# Search over biaxial strain in the (0001) plane for a target mean nearest-neighbour distance of NiPdGe (P3m1)

This search looks for the biaxial strain in the (0001) plane at which NiPdGe (P3m1) reaches a mean nearest-neighbour distance of 2.4217 Å, within 0.0020 Å. I ran the calculations with PBE in VASP. I can only run calculations at the following settings: -1.6, -0.8, 0, +0.8 and +1.6 %.

The first run, at 0 %, gave 2.4334 Å. The value so far is too high. Since stretching a crystal usually moves its atoms apart, I moved to -1.6 %, which gave 2.4142 Å. The linear estimate from the two latest runs is -0.98 %. Taking the nearest setting, -0.8 %, I obtained 2.4229 Å. The result lies within the tolerance of the target, so no further runs are needed.